The task is to pick out, from 13 crystals of space group Imm2, one that has a product of resistivity and mean free path of 11.7 ×10⁻¹⁶ Ω m² within 0.3 ×10⁻¹⁶ Ω m². We calculate the product of resistivity and mean free path for a single candidate at a time with PBE, run in VASP. The table below lists the volume per atom of all candidates, taken from calculations done earlier.

| candidate | volume per atom (Å³) |
|---|---|
| Hf2TiCN2 | 11.333 |
| TaAl3 | 16.416 |
| CoTc3 | 13.421 |
| MgAg3 | 18.120 |
| TaVWC3 | 10.316 |
| Zr3Hf | 23.161 |
| ZrHf3 | 22.682 |
| Ti3Ag | 17.283 |
| CoIr3 | 13.852 |
| Zr3Ti | 21.928 |
| TaNbWC3 | 10.980 |
| TiAl3 | 16.206 |
| TiTaWC3 | 10.602 |

Earlier results for crystals of space group Imm2 show that those with a larger volume per atom mostly have a larger product of resistivity and mean free path as well, and we can use this to guide our choice.

For TaNbWC3, the first candidate, the result is 7.8 ×10⁻¹⁶ Ω m². This is too low, so we next try a crystal with a larger volume per atom: TaAl3, whose volume per atom is 16.416 Å³. It gives 11.5 ×10⁻¹⁶ Ω m². So this is the crystal we were looking for, with a result close enough to 11.7 ×10⁻¹⁶ Ω m². The search took two runs.